This search goes through 14 crystals that contain hafnium one at a time, calculating the bulk modulus with PET-OMAD-S in UPET 0.3.1, until one reaches 217 GPa within 8 GPa. The table below gives the mean nearest-neighbour distance of every candidate, taken from earlier calculations.

| candidate | mean nearest-neighbour distance (Å) |
|---|---|
| Hf2Ru5N7 (C2/m) | 2.091 |
| Hf2NbC2N (P3m1) | 2.239 |
| Zr3Hf5N8 (Cm) | 2.239 |
| Hf2TiC3 (Immm) | 2.233 |
| Hf3Si5Ge4C4 (Pm) | 2.105 |
| HfTi2N3 (I4/mmm) | 2.090 |
| HfV3N4 (Pm-3m) | 2.104 |
| Sc3Hf (P-6m2) | 3.120 |
| Hf2Ta5N7 (C2/m) | 2.179 |
| Zr2HfN3 (C2/m) | 2.245 |
| HfWN2 (C2/m) | 2.199 |
| ZrHf2N2 (R-3m) | 2.236 |
| ZrHfNi4Si4 (Cmmm) | 2.371 |
| HfGeTe (P4/nmm) | 2.829 |

As a guide: in earlier results for crystals that contain hafnium, a larger mean nearest-neighbour distance usually came with a lower bulk modulus.

The calculation for HfV3N4, the first candidate, gives 328 GPa. Too high. Moving to a larger mean nearest-neighbour distance, we try HfGeTe (2.829 Å), which gives 98 GPa. The last two results, joined by a straight line, point to a mean nearest-neighbour distance of about 2.454 Å. Running ZrHfNi4Si4 (2.371 Å), the nearest remaining, gives 172 GPa. The value falls short, so we pick Hf2Ta5N7, with a smaller mean nearest-neighbour distance of 2.179 Å. Result: 290 GPa. By a linear estimate the target sits at a mean nearest-neighbour distance of about 2.298 Å, so the next candidate is Zr2HfN3, with 2.245 Å, the nearest of those left. Result: 250 GPa. Stopping here. The target was 217 GPa, and the results together with the guiding rule put the mean nearest-neighbour distance between 2.245 Å and 2.371 Å. No candidate still to be tried falls within that window. The nearest we got was Zr2HfN3's value of 250 GPa.